## Finding a suitable volume per atom among crystals of space group P6_3/mmc

This example shows how to search 11 crystals of space group P6_3/mmc for a volume per atom of 11.1 Å³, to within 0.4 Å³, by calculating the volume per atom of one candidate at a time with PBE in VASP. Before we start, here is the mean atomic mass of each candidate, which is known in advance.

| candidate | mean atomic mass (u) |
|---|---|
| ZrMoN2 | 53.8 |
| Nb2CrPt9 | 166.1 |
| Y3Mn6NiC2 | 56.6 |
| Er3Cr7BC | 74.0 |
| ZrTa2Co3B5 | 62.2 |
| TaAlNi6 | 70.0 |
| NbP | 61.9 |
| Zr6Hf3V4Co | 96.1 |
| Sr2In3Co | 96.4 |
| BeInAs | 66.3 |
| Nb2Cr2SnC3 | 55.6 |

We can use earlier results for crystals of space group P6_3/mmc here: those with a higher mean atomic mass mostly have a larger volume per atom, so this guides the choice.

Our first calculation is for Nb2CrPt9, and it gives 15.8 Å³. That is too high, so we pick a crystal with a lower mean atomic mass: Sr2In3Co, whose mean atomic mass is 96.4 u. It gives 26.2 Å³. This time the rule of thumb fails: Sr2In3Co is further from the target than before. So mean atomic mass is not all that counts, and we keep going. Since the value is too high, we look for a lower mean atomic mass. ZrMoN2 has 53.8 u, and its result is 11.1 Å³. That is close enough to the target of 11.1 Å³, so the search ends with this crystal.